## Pressure required for a given lattice parameter c of Ga3InTe2Se2 (P3m1)

The pressure is sought at which Ga3InTe2Se2 (P3m1) has a lattice parameter c of 15.6555 Å, with a tolerance of 0.0400 Å. Calculations with PBE+D3(BJ) in VASP decide the question. Only the settings 0, 1, 2 and 4 GPa can be computed.

The search begins at 1 GPa, where the value obtained is 16.1126 Å.
It is known that pressure usually shortens the lattice parameters. With the present value too high, the next run uses 4 GPa and gives 15.6726 Å.
The deviation from 15.6555 Å is within the tolerance. The search is complete after two runs.